Which of 11 crystals that contain hafnium has an electronic permittivity of 4.70, within 0.10? We calculate the electronic permittivity with PBEsol in VASP 6.6.1, one candidate at a time.

The table below lists the band gap for every candidate, taken from earlier calculations.

| candidate | band gap (eV) |
|---|---|
| BaSrZrHfO6 (Cm) | 3.6 |
| HfSO (P2_13) | 2.7 |
| Sr2ZrHfO6 (P4/mcc) | 3.8 |
| Ce3HfO8 (Pm-3m) | 1.9 |
| Hf2TiSiO8 (Cmm2) | 2.1 |
| HfSn3O8 (I-42m) | 1.8 |
| Ba2HfTiO6 (Amm2) | 2.7 |
| ZrHf3O8 (P-42m) | 4.4 |
| HfSiO4 (I-4m2) | 4.1 |
| Y2HfTiO7 (Imma) | 2.9 |
| ZrHfO4 (Pmmm) | 3.5 |

To choose, we use what earlier results show for crystals that contain hafnium. Those with a larger band gap mostly have a lower electronic permittivity.

1. The first candidate is HfSiO4. Its electronic permittivity comes out as 3.89.
2. The result is too low. We move to a smaller band gap and take ZrHfO4 (3.5 eV). It gives 4.94.
3. A linear estimate through the last two points gives a band gap of about 3.6 eV. Among the remaining crystals, BaSrZrHfO6 is nearest (3.6 eV). We get 4.70.

It meets the target within the tolerance. We have found our crystal.